This section looks at the volume per atom of YHf2Ta (Pmm2). We look for the biaxial strain in the (001) plane where it equals 22.752 Å³, within 0.040 Å³. All runs use PBE in VASP. Only the following settings are possible for the runs: -2.4, -1.6, -0.8 and 0 %.

We begin with a run at 0 %. It gives 23.078 Å³. The result was too high, so the setting had to change. From physics, stretching a crystal usually gives it more volume. This points to -0.8 %, which gave 22.875 Å³. Fitting a straight line to the last two runs, we expect the target at about -1.28 %. We run at -1.6 %, as close as we can get. The result is 22.683 Å³. The search ends without a match. The target is 22.752 Å³. The results for -1.6 % and -0.8 % lie on either side of it, but neither is close enough. The best is -1.6 %, which gave 22.683 Å³. Linear interpolation puts the target at about -1.31 %.